PET-OMAD-S calculations with UPET 0.3.1 locate the strain along [0001] under uniaxial stress giving Zr2HfTi2N5 (R-3m) a volume per atom of 10.68 Å³ (tolerance 0.01 Å³). The accessible settings are restricted to -2, -1, 0, +1 and +2 %.

The run at 0 % returns 10.71 Å³. The value is too high. Since stretching a crystal usually gives it more volume, the next setting is −1 %, which gives 10.68 Å³. This is within tolerance, and the search ends.